Selecting a crystal from films with (11-20) faces by its ionisation energy

This search looks among 11 films with (11-20) faces for one whose ionisation energy equals 5.08 eV, within 0.05 eV. Candidates are calculated one after the other with PBE in VASP.

For each candidate, the band gap is already known from previous calculations and is listed below.

| candidate | crystal structure | film | band gap (eV) |
|---|---|---|---|
| Al2TeC(11-20) | R3m | 11.0 Å | 0.62 |
| SiGe(11-20) | P3m1 | 5.9 Å, H-capped | 1.48 |
| Al2InSb2As(11-20) | P3m1 | 6.6 Å | 0.27 |
| CaTiTeO2(11-20) | P3m1 | 5.5 Å | 0.80 |
| BaAg2S2(11-20) | P-3m1 | 6.6 Å | 1.16 |
| B2PN(11-20) | R3m | 5.8 Å | 1.17 |
| YAl2InN4(11-20) | P3m1 | 6.8 Å | 1.40 |
| Sc2SeC(11-20) | R-3m | 7.0 Å | 0.74 |
| Al4SiC2(11-20) | R-3m | 3.6 Å | 0.72 |
| K5BrCl4(11-20) | R-3m | 9.1 Å | 4.04 |
| HfAl2PbO6(11-20) | P-3m1 | 3.5 Å | 2.66 |

Earlier results for films with (11-20) faces show that those with a larger band gap mostly have a higher ionisation energy. The next candidate is chosen with this in mind.

The first candidate is BaAg2S2(11-20), with a calculated ionisation energy of 4.02 eV. Since the value is too low, a candidate with a larger band gap is chosen next. This is HfAl2PbO6(11-20), whose band gap is 2.66 eV, and its result is 5.25 eV. Since the value is too high, a candidate with a smaller band gap is chosen next. This is SiGe(11-20), whose band gap is 1.48 eV, and its result is 4.76 eV. The search over three runs did not find the crystal it was looking for. Based on the guiding rule and the values obtained, its band gap should lie between 1.48 eV and 2.66 eV. No untried candidate falls in this window. The value closest to the aim was 5.25 eV, for HfAl2PbO6(11-20).